At which biaxial strain in the (001) plane does the mean nearest-neighbour distance of Hg5Te3Se2 (R3m) come to 2.802 Å, to within 0.001 Å? We answer this question with SevenNet-l3i5 calculations in SevenNet. Only the settings 0, +1, +2 and +3 % may be used for runs. Intermediate values are not accessible.

At 0 %, the initial run gives 2.783 Å.

Because stretching a crystal usually moves its atoms apart, a result that is too low tells us on which side of the current setting to look. The next run uses +1 % and yields 2.793 Å.

A straight line through the last two runs reaches the target at about +1.9 %. The nearest available setting is +2 %, which gives 2.803 Å.

This agrees with the target within the tolerance, and the search concludes.

The table that follows records each of the preceding runs, listed in the order in which they were carried out.

```
strain (%)  mean nearest-neighbour distance (Å)
0                                         2.783
1                                         2.793
2                                         2.803
```